## Finding the strain along [110] under uniaxial stress that gives AlP (zinc blende) a chosen lattice thermal conductivity at 300 K

We look for the strain along [110] under uniaxial stress that brings the lattice thermal conductivity at 300 K of AlP (zinc blende) to 107.66 W/(m K), allowing a tolerance of 0.20 W/(m K). The calculations use r2SCAN in VASP. Since calculations could be done at -1, 0, +1 and +2 % only, the question must be answered among these values.

The search opens with a run at 0 %, which gives 109.25 W/(m K). The value is above the target. With only one point we cannot tell the direction, so we try −1 % as well, which gives 109.80 W/(m K).

Fitting a straight line to the last two runs puts the target at about +2.9 %. We take +2 %, as close as we can get, and find 105.99 W/(m K). Drawing a straight line through the last two results, we expect the target near +0.7 %. We therefore run at +1 %, the closest available setting, and obtain 107.75 W/(m K). The result is therefore acceptable and no further runs are needed.

The following table summarises each run in turn, from first to last.

\begin{tabular}{lr}
\hline
strain (\%) & lattice thermal conductivity at 300 K (W/(m K)) \\
\hline
0 & 109.25 \\
-1 & 109.80 \\
2 & 105.99 \\
1 & 107.75 \\
\hline
\end{tabular}